Screening crystals of space group R-3c for a target density

We search 9 crystals of space group R-3c for a crystal with a density of 4.94 g/cm³, accepting deviations up to 0.10 g/cm³. Each candidate is calculated separately with rev-vdW-DF2 in VASP.

The table below gives the known mean atomic mass of all candidates.

```
candidate  mean atomic mass (u)
B2Te3                      80.9
B2Se3                      51.7
AlB2N3                     15.1
B2O3                       13.9
ScB2N3                     18.1
B2S3                       23.6
IrTe6Cl3                  106.4
IrTe6I3                   133.9
B2SbN3                     30.9
```

Among crystals of space group R-3c, a higher mean atomic mass has in earlier results mostly gone together with a higher density. The search uses this to decide which candidate to try. The first candidate is B2S3, for which the density comes out as 2.23 g/cm³. This is too low, so the next candidate should have a higher mean atomic mass. We choose IrTe6Cl3, whose mean atomic mass is 106.4 u, and obtain 6.05 g/cm³. By a straight line through the last two results, the target lies near a mean atomic mass of 82.3 u. B2Te3 comes closest among the rest (80.9 u) and gives 5.00 g/cm³. With this value inside the tolerance, the crystal sought has been found, and the search ends after three runs.